Question: which biaxial strain in its plane brings the band gap of Sb2Te3 (single layer) to 0.82 eV, within 0.01 eV? Method: PBE+D4 in VASP. The settings that can be computed are -2, -1, 0, +1 and +2 %.

The first calculation is done at 0 %. It gives 0.77 eV.
This is too low. One run does not show which way to go, so a second run is made at −2 %. It gives 0.84 eV.
By a straight line through the last two results, the target lies at about −1.4 %. −1 % is the nearest setting that can be used. It gives 0.82 eV.
The result meets the target within the tolerance. No further runs are needed.